Among 13 crystals that contain phosphorus, we look for a maximum zone-centre phonon frequency without LO shift of 1169 cm⁻¹, allowing a tolerance of 50 cm⁻¹. The maximum zone-centre phonon frequency without LO shift is computed with rev-vdW-DF2 in VASP, one candidate at a time. As a starting point, the table below gives the mean nearest-neighbour distance of each candidate, taken from earlier calculations.

| candidate | structure | mean nearest-neighbour distance (Å) |
|---|---|---|
| BP | Fmm2 | 1.852 |
| GePBr | P6_3mc | 2.547 |
| SiPbSbP | R3m | 2.451 |
| Al2PN | P-3m1 | 2.212 |
| AlB3PN3 | Imm2 | 1.551 |
| B4PN3 | P-6m2 | 1.575 |
| B3PN2 | Cm | 1.547 |
| AgPO3 | R3m | 1.693 |
| GaP | Fmm2 | 2.259 |
| B6PN5 | P-6m2 | 1.535 |
| GaP | P6_3/mmc | 2.257 |
| AlGePS | P3m1 | 2.342 |
| B2PN | C2/m | 1.562 |

Among crystals that contain phosphorus, a larger mean nearest-neighbour distance has mostly gone together with a lower maximum zone-centre phonon frequency without LO shift in earlier results, and the choice of candidates is guided by this.

For Al2PN, the first candidate, the maximum zone-centre phonon frequency without LO shift comes out as 490 cm⁻¹.

The result lies below the target. Moving to a smaller mean nearest-neighbour distance, we calculate AgPO3 (mean nearest-neighbour distance 1.693 Å) and find 1167 cm⁻¹.

With this result, the crystal sought has been found, after two runs in total.